**Which of the crystals that contain phosphorus has the wanted elastic constant C11**

Our goal is a crystal with an elastic constant C11 of 92 GPa, allowing 4 GPa either way. There are 12 crystals that contain phosphorus to choose from, and each calculation, done with PET-OMAD-S in UPET, covers one of them.

Here is the volume per atom of each candidate, taken from earlier calculations.

```json
[
  {"candidate": "GaInAsP3", "structure": "P3m1", "volume per atom (Å³)": 22.44},
  {"candidate": "Al2Ga4As3P3", "structure": "P3m1", "volume per atom (Å³)": 21.46},
  {"candidate": "Al2Ga4P3N3", "structure": "P3m1", "volume per atom (Å³)": 15.09},
  {"candidate": "Mg3P", "structure": "Cu3Au type", "volume per atom (Å³)": 18.66},
  {"candidate": "Al2GaAs2P", "structure": "P3m1", "volume per atom (Å³)": 21.98},
  {"candidate": "In2AsP", "structure": "R3m", "volume per atom (Å³)": 26.78},
  {"candidate": "AlTlPt4P3I3", "structure": "P3m1", "volume per atom (Å³)": 21.22},
  {"candidate": "Mg3Sb2P4", "structure": "P-43m", "volume per atom (Å³)": 25.03},
  {"candidate": "InPO4", "structure": "I4_1/amd", "volume per atom (Å³)": 11.08},
  {"candidate": "Ga2BP3", "structure": "P3m1", "volume per atom (Å³)": 17.07},
  {"candidate": "In2AsP", "structure": "I-42d", "volume per atom (Å³)": 26.77},
  {"candidate": "CsTi2PC", "structure": "P4mm", "volume per atom (Å³)": 23.78}
]
```

Earlier results for crystals that contain phosphorus show that those with a larger volume per atom mostly have a lower elastic constant C11. We use this to guide the choice.

Starting with Mg3Sb2P4, we get 72 GPa.

This is too low, so a crystal with a smaller volume per atom is chosen next: GaInAsP3, with a volume per atom of 22.44 Å³. It gives 103 GPa.

Using a linear estimate through the last two points, we aim for a volume per atom of about 23.36 Å³. That leads us to CsTi2PC, with 23.78 Å³, and the result is 97 GPa.

The search ends without finding a suitable crystal. By our rule and the values computed so far, the volume per atom should lie between 23.78 Å³ and 25.03 Å³, yet none of the remaining candidates falls there. The closest result was for CsTi2PC, which gave 97 GPa.